Biaxial strain in the (010) plane and the in-plane stress of ZnCdSnO4 (Imma)

The task is to find the biaxial strain in the (010) plane at which the in-plane stress of ZnCdSnO4 (Imma) reaches 3.4 GPa, within 0.4 GPa. PET-MAD-S 1.6 calculations in UPET 0.3.1 provide the answer. The setup permits calculations at -1.6, -0.8, +0.8 and +1.6 % and at no other settings.

The first run, at -0.8 %, gives -1.9 GPa.

The current result is too low, and more stretching needs more tensile stress. The search therefore tries +1.6 % next and obtains 3.5 GPa.

That result meets the tolerance, and the search ends after two runs.